Calculations with PBE in VASP 6.6.1 are used to find the strain along [11-20] under uniaxial stress at which Al2GaIn4P7 (R3m) attains a transverse strain of 0.38 %, to within 0.08 %. Runs can be carried out at -3, -1.5, +1.5 and +3 %, and at no other setting.

The search begins at +1.5 %, where the result is -0.38 %.

It is known that a crystal that is stretched in one direction usually shrinks across it. As the result so far is too low, the search moves to -1.5 %, where the value is 0.38 %. The result therefore matches the target of 0.38 % within the tolerance, and no further runs are needed.